The question is at which pressure the volume per atom of In12CuAg2Au (Pmm2) comes to 23.785 Å³, within 0.040 Å³. It was answered by calculations with PBEsol using SIESTA 5.4.2. Results can be obtained at 0, 0.5, 1 and 2 GPa, and at no other settings.

The calculation at 0 GPa, the first of the series, gave 23.996 Å³. The result up to this point was too high. This, together with the fact that pressure lowers the volume per atom, led to 1 GPa being calculated next, and 23.570 Å³ was obtained. According to a straight line through the two latest results, the target lies at about 0.50 GPa. At 0.5 GPa, the nearest possible setting, 23.782 Å³ was obtained. The value agrees with the target of 23.785 Å³ within the tolerance, and the search was therefore stopped after three runs.